We seek, among 10 point defects in crystals that contain calcium, one with a maximum gap near the Fermi level of 4.0 eV (tolerance 0.1 eV). Candidates are calculated one by one with PBEsol in GPAW 26.7.0. The candidates and their distances to the site's neighbours, as found in earlier calculations, are given in the table.

```
candidate   crystal structure                                                                defect  mean distance to neighbours (Å)
Sr3CaSe4                Pm-3m                                            Ba-doped, cell of 32 atoms                           3.1475
CaCO3                    R-3c                                                                25% Al                           1.7069
CaPbS2                   R-3m                                            Bi-doped, cell of 28 atoms                           2.8374
CaCrF4                 I4/mcm                                             H-doped, cell of 24 atoms                           1.7464
Rb2Ca2SbAs               P4mm                       25% Ba, +1.5% biaxial strain in the (001) plane                           4.0174
Sr2Ca2SiGe             Pmn2_1                                             Y-doped, cell of 24 atoms                           2.9335
Ca2AsCl                  P3m1  Cu-doped, +1.5% biaxial strain in the (0001) plane, cell of 36 atoms                           2.7358
CaH2                     Pnma                                            La-doped, cell of 24 atoms                           2.4156
CaCl2                    Pnnm                                             Y-doped, cell of 24 atoms                           2.6966
CaLiP                   P-62m                                            Zn-doped, cell of 27 atoms                           2.9536
```

Earlier results for point defects in crystals that contain calcium show that those with a larger distance to the site's neighbours mostly have a smaller maximum gap near the Fermi level. This guides the choice.

1. Candidate 1 is Zn-doped CaLiP, with a maximum gap near the Fermi level of 1.3 eV.
2. Below target, so the next candidate has a smaller distance to the site's neighbours. This is CaCO3 with 25% Al, at 1.7069 Å, giving 4.0 eV.

This crystal therefore meets the requirement, which ends the search.